Runs with PET-OMAD-S in UPET are used to find the share of Zn replaced by Mg at which ZnSe (wurtzite) has a mean nearest-neighbour distance of 2.439 Å, to within 0.006 Å. Calculations are available only at the following settings: 0, 25, 50, 75 and 100 %.

The first setting tried is 100 %, and the value there is 2.569 Å. The search proceeds to 75 % and obtains 2.504 Å. This follows from the first run, made at the edge of the range, having returned too high a value, which left only one side to explore. The last two runs, joined by a straight line, point to about 50 %. The nearest setting that can be used is 50 %, giving 2.474 Å. A straight line through the last two runs reaches the target at about 21 %. The nearest available setting is 25 %, which gives 2.454 Å. On a straight line through the two latest runs, the target falls at about 6 %. At 0 %, the nearest setting, the value is 2.439 Å. That is close enough to 2.439 Å, and no further runs are made. In total five runs were needed.